The question addressed is which of 15 crystals of space group I4/m has a band gap of 1.40 eV, within 0.10 eV. The band gap is calculated one candidate at a time with PBE in CP2K.

Values of formation energy from earlier calculations are given below for each candidate.

```
candidate  formation energy (eV/atom)
Sr2ZrRuO6                     -2.5434
Sr2VBiO6                      -2.2510
ZrTiPb2O6                     -2.3809
Ca2MnPbO6                     -1.9360
WTeO6                         -1.2128
Li4NbO4                       -2.1417
TiRuPb2O6                     -1.6301
La2GePbO6                     -2.1692
La2TiPbO6                     -2.6058
La2SnPbO6                     -2.0776
Sr2ZrHfO6                     -3.3687
Li4MoO4                       -1.8823
Ca2ScNbO6                     -3.0951
MgCd2WO6                      -1.8222
La2SiPbO6                     -2.4699
```

Among crystals of space group I4/m, a higher formation energy has mostly been found together with a smaller band gap in earlier results. The choice of the next candidate is guided by this. A first calculation was made for WTeO6, giving 0.00 eV. Since the result was too low, Li4MoO4 was chosen next for its lower formation energy of -1.8823 eV/atom. A value of 0.00 eV was obtained. The value is too low. The search moves to a lower formation energy. For Sr2ZrRuO6, with -2.5434 eV/atom, the result is 0.00 eV. To bring the result up, a candidate with a lower formation energy is needed. The next calculation is for Ca2ScNbO6, with a formation energy of -3.0951 eV/atom, and gives 3.15 eV. From a straight line through the last two points, the target is expected at a formation energy of about -2.7886 eV/atom. The run was made for La2TiPbO6, whose formation energy of -2.6058 eV/atom is closest, giving 1.40 eV. This is the crystal that was looked for, and no further candidates are examined. In total, five runs were required.